Which of 12 crystals of space group P2/m has a density of 12.35 g/cm³, within 0.40 g/cm³? The density is calculated for one candidate at a time. The calculations use PBE in SIESTA 5.4.2. Each candidate comes with a known mean atomic mass. The values are listed here.

| candidate | mean atomic mass (u) |
|---|---|
| RhRu | 101.99 |
| FeCoNiPt | 92.14 |
| SrLuAl4Ge4 | 66.10 |
| YScAl2N4 | 30.48 |
| Li2HfNiS4 | 47.41 |
| Au2PdPt | 173.86 |
| Cd4SiSnO8 | 51.74 |
| Fe2NiPt | 91.37 |
| FeReS4 | 61.72 |
| TiNb7 | 87.28 |
| Ag2Au2Pt | 160.95 |
| TaNbO5 | 50.55 |

The choice is guided by earlier results. In crystals of space group P2/m, the mean atomic mass and the density mostly rise together. A higher mean atomic mass points to a higher density. Start with Fe2NiPt. The calculation gives 11.82 g/cm³. This lies below the target. A higher mean atomic mass should help. FeCoNiPt is taken next, with a mean atomic mass of 92.14 u. The result is 12.15 g/cm³. That is close enough to 12.35 g/cm³. So this crystal is the answer. It took two runs.